We searched for the biaxial strain in the (111) plane that gave ZnTe (zinc blende) a minimum direct gap of 0.717 eV, within 0.010 eV. The calculations used LDA in Elk 10.4.9. The geometries came from an earlier relaxation with PBE. The answer had to come from runs at -1, 0, +1 and +2 %. Those were the only settings allowed.

The first run was at 0 %. It gave 0.840 eV.
That was too high. One run did not show which way to go, so we tried +1 %. It gave 0.720 eV.
The target was 0.717 eV, and this result fell within the tolerance. The search ended.